The strain along [0001] under uniaxial stress at which ZnS (wurtzite) attains a mean nearest-neighbour distance of 2.3331 Å, within 0.0010 Å, is sought through calculations with Stillinger-Weber in LAMMPS. The runs are restricted to -3, -2, -1 and 0 %.

At 0 % the result is 2.3408 Å. The value so far is too high. Since stretching a crystal usually moves its atoms apart, the next run uses −1 %, which gives 2.3329 Å. As this lies within the tolerance, no further runs are needed. The search took two runs. Interpolation between the runs places the exact value of 2.3331 Å at about −0.97 %.